Goal: find the share of Sn replaced by Ge at which VSnH (P-6m2) has a volume per atom of 11.3 Å³ (±0.1 Å³). All runs used PBEsol in Quantum ESPRESSO. Runs are only available at 0, 25, 50, 75 and 100 %.

First run at 0 %, result 12.3 Å³.

The value from the first run, at the edge of the available settings, is too high. That leaves one direction only, and 50 % gives 11.3 Å³.

This is within the tolerance, and the search is done.